The task was to identify which of 13 point defects in crystals that contain sulfur has a maximum gap near the Fermi level of 0.512 eV within 0.020 eV. The maximum gap near the Fermi level was computed successively for individual candidates with rev-vdW-DF2 in CP2K.

The distance to the site's neighbours of each candidate, known from earlier calculations, is listed in the following table.

| candidate | crystal structure | defect | mean distance to neighbours (Å) |
|---|---|---|---|
| WS2 | R3m | 25% V | 2.3668 |
| WSeS | P-3m1 | As-doped, +1.5% biaxial strain in the (0001) plane, cell of 24 atoms | 2.5488 |
| HfSeS | Cm | 11.1% N | 2.0397 |
| HfS3 | P2_1/m | Nb-doped, cell of 48 atoms | 2.5730 |
| WMoSe3S | P3m1 | 25% Bi | 2.8859 |
| Hf2Se3S | Pm | Te-doped, cell of 24 atoms | 2.8884 |
| Pb3TeSeS | P3m1 | P-doped, cell of 24 atoms | 3.0333 |
| W2TeS3 | Pmn2_1 | P-doped, cell of 24 atoms | 2.4400 |
| MoSeS | P6_3mc | I-doped, +1.5% biaxial strain in the (0001) plane, cell of 24 atoms | 2.8190 |
| Cd5HgSe5S | R3 | Li-doped, cell of 24 atoms | 2.5309 |
| Mo4TeSe3S4 | Pm | 12.5% Nb | 2.4865 |
| Mo4Se7S | R3m | I-doped, cell of 24 atoms | 2.8438 |
| Pb5Se4S | Immm | 12.5% P | 2.9765 |

Among point defects in crystals that contain sulfur, a larger distance to the site's neighbours has mostly been found together with a smaller maximum gap near the Fermi level in earlier results, and the selection of candidates was guided accordingly.

The search started with P-doped W2TeS3, whose maximum gap near the Fermi level comes out as 0.576 eV. As the result exceeds the target, we turned to a crystal with a larger distance to the site's neighbours, namely Li-doped Cd5HgSe5S (2.5309 Å), which yields 0.456 eV. Fitting a straight line to the last two points, the target corresponds to a distance to the site's neighbours near 2.4885 Å. Mo4TeSe3S4 with 12.5% Nb, at 2.4865 Å, is the nearest candidate left and yields 0.498 eV. As this value matches the target within the tolerance, the search ends with this crystal, after three runs in total.